We have 12 crystals that contain germanium and want the one whose elastic constant C33 is 72 GPa, give or take 8 GPa. Each candidate is calculated separately with r2SCAN in GPAW. Previous calculations have already provided the formation energy of all candidates, as shown here:

| candidate | formation energy (eV/atom) |
|---|---|
| SiGe (wurtzite) | 0.04 |
| SrAlGeH (P3m1) | −0.61 |
| Be2SiGeAs4 (I-4) | −0.28 |
| GeSnSe2 (P4/mmm) | −0.23 |
| CoGe2 (I4/mcm) | 0.03 |
| GeSnTe2 (P4/mmm) | −0.10 |
| SiGe3 (P-4m2) | 0.01 |
| GeS2 (I-42d) | −0.43 |
| HfTaGe2 (P4/mmm) | −0.30 |
| ZnGeAs2 (I-42d) | −0.24 |
| BaGaGeH (P3m1) | −0.59 |
| Ge3C (P-4m2) | 0.53 |

Looking at earlier results for crystals that contain germanium, the ones with a higher formation energy mostly show a higher elastic constant C33, so the formation energy serves as a guide in the choice. Starting with Be2SiGeAs4, the result is 143 GPa. The result is above the target, so I moved to a crystal with a lower formation energy, namely BaGaGeH (−0.59 eV/atom). That gives 69 GPa. So this crystal is the one, found after two runs.